This section locates the pressure at which the calculated volume per atom of TiCoCu2 (P4mm) equals 12.012 Å³, within 0.020 Å³. All runs use PET-OMAD-S in UPET. The accessible settings are restricted to 0, 1.5, 3, 4.5 and 6 GPa.

At 0 GPa, the initial calculation yields 12.107 Å³. The value obtained so far is too high. It is known that pressure lowers the volume per atom, so the search moves to 3 GPa and obtains 11.896 Å³. The last two results, joined by a straight line, meet the target at roughly 1.4 GPa. At 1.5 GPa, the nearest setting, the calculation yields 11.999 Å³. The search is complete after three runs, since this value matches the target within the tolerance.